**Finding the share of K replaced by Rb at which KF (rock salt) reaches a target Debye temperature**

Goal: find the share of K replaced by Rb that gives KF (rock salt) a Debye temperature of 295.9 K, to within 5.0 K. Method: PBEsol in Quantum ESPRESSO 7.5. The available settings are 0, 25, 50, 75 and 100 %. No other values can be run.

We start at 75 %. The result is 245.3 K. The value is too low. We do not yet know the direction, so we try 50 %. This gives 267.3 K.

From the last two runs, a linear estimate gives about 18 %. The closest setting we can use is 25 %. This gives 295.6 K. At 25 % we get 295.6 K. This is within the tolerance, so the search ends here after three runs.